## Searching among crystals that contain cadmium for a chosen effective electron mass

Here, 15 crystals that contain cadmium are candidates for an effective electron mass of 0.043 mₑ, with a tolerance of 0.010 mₑ. Their effective electron masses are calculated singly with LDA, run in SIESTA, until one fits. For each candidate, the minimum direct gap is already known from previous calculations:

```
candidate	structure	minimum direct gap (eV)
CdSn5O6	Cm	1.2
Mg2ZnCdO4	P4/mmm	2.5
MgCd2Te3	I-4m2	1.2
Cd4HgTe5	Imm2	0.4
ZnCdSiO4	Imma	1.3
BaCdW2O8	I-4	2.7
Cd5TeSe2S2	Imm2	0.3
CdZnS2	P-4m2	1.5
MgCdHgSe3	P3m1	0.3
Li6CdCl8	Fm-3m	4.1
ZnCdSe2	P-4m2	0.8
CsCdF3	cubic perovskite	4.5
Mg2Zn3Cd3O8	P3m1	0.3
Zn3Cd3Te5S	Cm	0.7
Cd2SiGeO6	R3	2.3
```

In crystals that contain cadmium, as earlier calculations show, a larger minimum direct gap mostly coincides with a larger effective electron mass. The search takes this tendency as its guide.

Beginning with CdZnS2, the effective electron mass is found to be 0.142 mₑ.

Since the value is too high, the next candidate should have a smaller minimum direct gap. ZnCdSe2, with 0.8 eV, gives 0.072 mₑ.

Linear estimation gives a minimum direct gap of about 0.5 eV for the target. Among the candidates left, Cd4HgTe5 lies nearest at 0.4 eV, and its result is 0.036 mₑ.

This is the crystal the search was meant to find, and it took three runs to reach it.